At what pressure does the volume per atom of Li2AgP (P6_3/mmc) reach 14.863 Å³, to within 0.070 Å³? We answer this with calculations using MACE-MPA-0 in MACE 0.3.16. Only the settings 0, 1.5, 3 and 4.5 GPa are open to calculation, so the search proceeds over this list alone.

Starting at 0 GPa, we find 15.827 Å³.
So far the value is too high. Since pressure lowers the volume per atom, the next setting should lie on the side that corrects this, and we therefore try 1.5 GPa, which gives 15.401 Å³.
The straight line through the two latest runs meets the target at about 3.4 GPa. Taking the nearest available setting, 3 GPa, we find 15.020 Å³.
Since the last step helped but fell short, we go on to 4.5 GPa, which gives 14.684 Å³.
The settings 3 GPa and 4.5 GPa are neighbours among those available, and the target of 14.863 Å³ lies between their results, yet neither result falls within the tolerance. The closer of the two is 3 GPa, with 15.020 Å³. A straight line drawn between the two results would reach the target at about 3.7 GPa.